## Screening crystals of space group I4/mmm for a target density

Among 15 crystals of space group I4/mmm, I look for one with a density of 19.6 g/cm³, within 0.3 g/cm³, calculating one candidate at a time with SevenNet-l3i5 in SevenNet 0.13.0. I start from the known mean atomic mass of the candidates, listed here.

| candidate | mean atomic mass (u) |
|---|---|
| Al2Cl5F | 31 |
| Sr3Ca5 | 58 |
| Ca2LiLaTi4O12 | 30 |
| Ni2Cu3 | 62 |
| CoNi3Si8 | 38 |
| RhIr3 | 170 |
| MgInNi2 | 64 |
| GeSn4S5 | 71 |
| Sr2TiO4 | 41 |
| Ca2In2O5 | 43 |
| HfMo2CN2 | 68 |
| KNi2Se2 | 63 |
| TiGa3 | 64 |
| Y2CuO4 | 44 |
| Sc2AlN3 | 26 |

For crystals of space group I4/mmm, earlier results show the mean atomic mass and the density mostly rising together. I use this to pick the next candidate.

1. Sr3Ca5 goes first, at 2.0 g/cm³.
2. The value is too low. Next is GeSn4S5, with a higher mean atomic mass of 71 u, and it gives 4.9 g/cm³.
3. That is too low, so I take a crystal with a higher mean atomic mass next: RhIr3, whose mean atomic mass is 170 u. It gives 19.5 g/cm³.

That is within the tolerance, so this is the crystal the search was for.